### Finding the biaxial strain in the (010) plane that gives Fe2CoNi (Pmma) a wanted density

Using PBEsol in VASP, we look for the biaxial strain in the (010) plane at which the density of Fe2CoNi (Pmma) comes to 8.734 g/cm³, with a tolerance of 0.007 g/cm³. Only the settings 0, +1, +2 and +3 % are open to us for calculations.

The search starts at 0 %, where the result is 8.870 g/cm³. So far the result is too high. We know that stretching a crystal usually lowers its density. This points to +1 %, which yields 8.812 g/cm³. A straight line through the last two runs reaches the target at about +2.3 %. The nearest available setting is +2 %, which gives 8.765 g/cm³. Drawing a straight line through the last two results, we place the target at about +2.7 %. At +3 %, the nearest setting we can use, the result is 8.736 g/cm³. This lies within the tolerance of the target, so the search ends after four runs.

To keep track of the steps, the table below sets out every run in the order in which it happens.

| strain (%) | density (g/cm³) |
|---|---|
| 0 | 8.870 |
| 1 | 8.812 |
| 2 | 8.765 |
| 3 | 8.736 |